I tried to determine the biaxial strain in the (0001) plane at which Sn4Te2Se5S (P3m1) reaches a mean nearest-neighbour distance of 2.8122 Å, allowing a deviation of 0.0020 Å. All runs were done with PBE+D3 in CP2K. My calculations are limited to the settings 0, +1, +2 and +3 %.

I began with a run at +3 %, which gave 2.8191 Å. The value so far was too high. Since stretching a crystal usually moves its atoms apart, I moved to +1 %, which gave 2.7968 Å. The straight line through the two most recent points meets the target at about +2.4 %, so I chose +2 % as the nearest possible setting. This gave 2.8078 Å. Neither +2 % nor +3 % gives a result within the tolerance of the target, although the target of 2.8122 Å lies between their results and the two settings are neighbours. The best I could get was 2.8078 Å with +2 %. A straight line between the two results reaches the target at roughly +2.4 %.